Using GPAW 26.7.0 at the PBE level, we calculate the minimum direct gap of 11 crystals that contain caesium one at a time until a value of 1.847 eV, within 0.200 eV, is found. All structures had been optimised with PBEsol before the present calculations.

The candidates and their known values of the mean atomic mass are given in the following table.

```
candidate     structure  mean atomic mass (u)
CsNaPb2I6        P4/mmm                133.17
CsAuBr3          I4/mmm                113.92
Cs2LiSbBr6       P4/mmm                 87.39
CsRbTiF6           P3m1                 42.25
Cs3ZnCl5         I4/mcm                 71.26
Cs2PbO3            Cmcm                 86.84
CsLuC2O6           C2/c                 42.79
Cs2Se3           Cmc2_1                100.55
Cs2BaSnBr5Cl       Amm2                 95.68
CsLiTa2O6         Fm-3m                 59.77
CsBe2BO3F2          R32                 27.53
```

Earlier results for crystals that contain caesium indicate that those with a higher mean atomic mass mostly have a smaller minimum direct gap, and this trend guides the choice of candidates.

CsLuC2O6 is calculated first and gives 4.688 eV. The result is above the target, so Cs2PbO3, with a higher mean atomic mass of 86.84 u, is calculated next and gives 1.665 eV. The result agrees with 1.847 eV within the tolerance, so this crystal is the one sought.